This report tracks a search for the share of Si replaced by Ge that brings the mean nearest-neighbour distance of ZrPtSi2 (Pmma) to 2.6831 Å within 0.0060 Å, using MACE-MPA-0 in MACE. Runs are possible only at 0, 25, 50, 75 and 100 %.

We start at 50 % and obtain 2.6075 Å. This is too low, and one run does not show which way to go, so a second run follows at 25 %. It gives 2.5806 Å. The last step moved away from the target. At 75 %, on the other side, the result is 2.6454 Å. The change went the right way but not far enough. Moving on to 100 % gives 2.6809 Å. This is within tolerance of the target, so the search ends.